### Finding a wanted mean nearest-neighbour distance among crystals of three elements

Which of 13 crystals of three elements reaches a mean nearest-neighbour distance of 2.8810 Å, within 0.0300 Å? PET-OMat-S calculations in UPET test one candidate at a time. Below, the mean atomic mass of each candidate, known in advance.

```
candidate           mean atomic mass (u)
Al2InN3 (P3m1)                        35
VMo2N3 (P-6m2)                        47
Ge3Sn3N8 (R-3m)                       49
Al2Ga3N5 (I-4m2)                      33
MnMoB4 (Pmmm)                         32
Zr3Ta3Sb4 (Amm2)                     130
Zr2Pb3Se7 (I4/mmm)                   113
LaGaO3 (R-3c)                         51
Ge3Sn4C (Amm2)                        88
VWC (Pna2_1)                          82
HfNiF6 (Fm-3m)                        44
ZnSiSb2 (P3m1)                        84
SnSO (P4/nmm)                         56
```

Among crystals of three elements, those whose mean atomic mass is higher have mostly shown a larger mean nearest-neighbour distance in earlier results. The search uses this as a guide.

First candidate: LaGaO3, with a mean nearest-neighbour distance of 2.0869 Å.

Since the result falls short of the target, the next candidate is chosen with a higher mean atomic mass. This is Zr2Pb3Se7, with a mean atomic mass of 113 u, and its calculation yields 2.7527 Å.

Linear estimate: a mean atomic mass of about 125 u. Nearest remaining candidate Zr3Ta3Sb4 (130 u), result 2.8809 Å.

With this result the search has found its crystal, after three runs.